Which of 15 crystals with the cubic perovskite structure has a volume per atom of 42.7 Å³, within 1.0 Å³? We calculate the volume per atom one candidate at a time with TPSS in VASP. The mean atomic mass is known beforehand for every candidate, as the table shows.

```
candidate,mean atomic mass (u)
CsPbBr3,116.0
SrTiO3,36.7
LuYO3,62.4
RbHgBr3,105.2
YAlO3,32.8
BaTiO3,46.6
CsBaI3,130.2
CaTiO3,27.2
RbGeI3,107.8
PbZrO3,69.3
KHgF3,59.3
HfPbO3,86.7
BaZrO3,55.3
ZrSnO3,51.6
RbPbBr3,106.5
```

To choose candidates, we use a trend from earlier results: among crystals with the cubic perovskite structure, a higher mean atomic mass mostly comes with a larger volume per atom.

A first calculation for BaZrO3 yields 15.0 Å³.

We need a higher mean atomic mass and take RbGeI3, with 107.8 u. It returns 41.4 Å³.

Too low, so we turn to a higher mean atomic mass and pick CsPbBr3 (116.0 u). The result is 43.6 Å³.

That matches the target 42.7 Å³ within the tolerance, and the search stops at this crystal after three runs.